### Finding the strain along [0001] under uniaxial stress that gives MgZrBi2 (R-3m) the wanted uniaxial stress

Our question is this: which strain along [0001] under uniaxial stress brings the uniaxial stress of MgZrBi2 (R-3m) to 0.126 GPa, to within 0.020 GPa? To find out, we run calculations with MACE-MPA-0 in MACE 0.3.16. We can only run the calculations at the following settings: -1, -0.5, +0.5 and +1 %. Values in between are not available.

The first run, at −1 %, gives −0.238 GPa.

Our result is too low, so we need to move the setting. We know that more stretching needs more tensile stress. That points us to −0.5 %, which gives −0.113 GPa.

The linear estimate from the last two runs is about +0.46 %. The closest setting we can use is +0.5 %, which gives 0.116 GPa.

This falls within the tolerance, so the search is finished.

The table below lists every run described above, in the order in which it was made.

```
strain (%)  uniaxial stress (GPa)
−1                         −0.238
−0.5                       −0.113
0.5                         0.116
```